This part of the data set looks for a crystal among 12 crystals that contain nitrogen whose minimum direct gap is 2.25 eV, to within 0.20 eV. Candidates are calculated one after the other with LDA in ABINIT 10.8.3. Structural relaxation was done in a separate, earlier step with rev-vdW-DF2, and the values here were computed on the resulting structures. The table below gives the mean atomic mass of each candidate, which was already known before the search began.

| candidate | structure | mean atomic mass (u) |
|---|---|---|
| BN | rock salt | 12.4 |
| AlN | P6_3/mmc | 20.5 |
| BSbN2 | P-3m1 | 40.1 |
| B2AsN | P-6m2 | 27.6 |
| Al2B2PN3 | Pmm2 | 18.6 |
| BN | wurtzite | 12.4 |
| InB2N3 | P6_3/mcm | 29.7 |
| BN | P-6m2 | 12.4 |
| BN | P6_3/mmc | 12.4 |
| AlB2N3 | Fmm2 | 15.1 |
| B2PN | P-6m2 | 16.7 |
| BN | Fmm2 | 12.4 |

In earlier results for crystals that contain nitrogen, a smaller minimum direct gap mostly appears together with a higher mean atomic mass, and the search used this relation to decide which candidates to calculate.

The first candidate is BN (wurtzite), which gives 8.19 eV.

Being above the target, this calls for a higher mean atomic mass. The next candidate is therefore BSbN2, whose mean atomic mass of 40.1 u leads to 2.21 eV.

That result matches the target of 2.25 eV, so this crystal is the one that was sought.